Among 14 crystals of space group Pmm2, I look for one with a formation energy of −0.4284 eV/atom, allowing 0.1000 eV/atom either way. Each candidate is calculated separately with r2SCAN in GPAW 26.7.0.

The mean atomic mass of each candidate is already known and is listed below.

| candidate | mean atomic mass (u) |
|---|---|
| In3AsP2 | 80.22 |
| WSiO4 | 45.99 |
| Cu12Sn3Sb | 77.53 |
| Zr2HfVN4 | 58.49 |
| K2NbBiO6 | 47.61 |
| Ti2NbCo8Cu | 60.30 |
| ZnAg6Sn | 103.91 |
| Ti3NbO8 | 30.37 |
| K2TaNbO6 | 44.80 |
| ZrTi2NbSi8 | 42.05 |
| Al3AsP2 | 36.30 |
| HfTi2VSi4 | 54.69 |
| GeSnPb3C3 | 106.12 |
| PtIrRuW | 168.05 |

Among crystals of space group Pmm2, a higher mean atomic mass mostly goes with a higher formation energy, as earlier results show. This tells me which candidate to try.

I start with K2TaNbO6, whose formation energy comes out as −2.8594 eV/atom. The result lies below the target. Next I take GeSnPb3C3, with a higher mean atomic mass of 106.12 u, and obtain 1.0385 eV/atom. Fitting a straight line through the two latest results, I estimate a mean atomic mass of about 83.04 u. No remaining crystal is closer than In3AsP2, with 80.22 u, which gives −0.3854 eV/atom. This candidate is the one I wanted, found after three runs.